**The shear modulus we want: a search through crystals of the Cu3Au type**

The question is which of 12 crystals of the Cu3Au type has a shear modulus of 30 GPa, within 2 GPa. I calculate the shear modulus with PET-OMAD-S in UPET, one candidate at a time.

The table below lists the mean nearest-neighbour distance of each candidate from earlier calculations.

```
candidate	mean nearest-neighbour distance (Å)
Ti3Au	2.84
YPd3	2.87
Au3Pd	2.84
Ti3Al	2.83
VZn3	2.66
Cu3Pd	2.58
ZrHg3	3.08
Al3Ir	2.72
Al3Cu	2.75
Mg3Bi	3.23
HfIr3	2.77
Ag3Pd	2.83
```

The choice follows a trend from earlier results for crystals of the Cu3Au type: a larger mean nearest-neighbour distance mostly comes with a lower shear modulus.

For Ag3Pd, the first candidate, the shear modulus comes out at 41 GPa. That is too high, so I take a crystal with a larger mean nearest-neighbour distance next: YPd3, whose mean nearest-neighbour distance is 2.87 Å. It gives 57 GPa. The result for YPd3 moves away from the target, against the rule of thumb, so the mean nearest-neighbour distance is not all that counts. Since the result lies above the target, I pick ZrHg3, whose mean nearest-neighbour distance is larger at 3.08 Å. It gives 30 GPa. It falls within the tolerance, so this crystal is the one, found after three runs.